The mean nearest-neighbour distance of crystals that contain lead: finding a suitable crystal

Among 13 crystals that contain lead, we seek one whose mean nearest-neighbour distance is 2.9489 Å, to within 0.0400 Å. Each candidate is calculated in turn with PBEsol, using the unnamed code. We have at our disposal the mean atomic mass of each candidate, listed in the table below.

```
candidate	structure	mean atomic mass (u)
PbF2	Pnma	82
ZrTiSnPbO6	Pmm2	56
Si3GePbC5	R3m	42
VPbO2	R-3m	73
ZnPbSe2	R-3m	108
ZrPb2	Cmcm	169
SnPbSeS	P4/mmm	109
Y2MnCoPb2	P-4m2	118
PbO2	Pnnm	80
PbZrO3	Imma	69
LaNbPb2O6	Pmm2	74
Pb6Te2Se3S	P3m1	147
HfPbO3	I4/mcm	87
```

Among crystals that contain lead, a higher mean atomic mass has mostly gone together with a larger mean nearest-neighbour distance in earlier results. We use this tendency to choose among the candidates. For LaNbPb2O6, the first candidate, the mean nearest-neighbour distance is found to be 2.0773 Å. Since the value is too low, the next candidate should have a higher mean atomic mass. We choose Pb6Te2Se3S (147 u), which gives 3.0678 Å. The result exceeds the target. We therefore turn to SnPbSeS, whose mean atomic mass is lower at 109 u, and obtain 2.9621 Å. This crystal is therefore the one sought, and the search ends here.